The question is which biaxial strain in the (010) plane brings the mean nearest-neighbour distance of Si11Ge5 (Pm) to 2.3446 Å, within 0.0020 Å. Calculations with r2SCAN in GPAW answer it. Runs are available only at -2, -1, 0, +1 and +2 %.

At 0 % the result is 2.3717 Å. The value is too high. Since stretching a crystal usually moves its atoms apart, the next setting is -1 %, which gives 2.3598 Å. The last two runs, joined by a straight line, put the target near -2.3 %. The run at -2 %, the closest setting available, gives 2.3456 Å. The result lies within tolerance. Total: three runs.